## Finding the biaxial strain in the (001) plane that gives SiGeSn2O8 (P2/m) a target band gap

Using PBE in GPAW, I searched for the biaxial strain in the (001) plane that gives SiGeSn2O8 (P2/m) a band gap of 1.047 eV, within 0.020 eV. The geometries used here had been relaxed with PBEsol in advance. The available settings are 0, +1.5, +3 and +4.5 %, and I have no runs between them.

At +3 %, the first result is 1.208 eV.

This is above the target, and one run does not show which way to move. A second run at 0 % gives 1.510 eV.

Drawing a straight line through the last two results, I expect the target at about +4.6 %. At +4.5 %, the nearest setting, I get 1.040 eV.

This falls within the tolerance, so I ended the search.